The task is to find the biaxial strain in the (001) plane at which the mean nearest-neighbour distance of FeNiPt2 (Cmmm) reaches 2.632 Å, within 0.002 Å. This is determined by calculations with PBEsol in VASP 6.6.1. Only the settings -1, 0, +1 and +2 % can be run.

Run 1 at 0 % gives 2.619 Å. So far the value is too low. It is known that stretching a crystal usually moves its atoms apart. The next setting is therefore +2 %, which gives 2.648 Å. A linear estimate from the last two points puts the target near +0.9 %. The run at +1 %, the closest available setting, gives 2.633 Å. This is within the tolerance, and the search ends.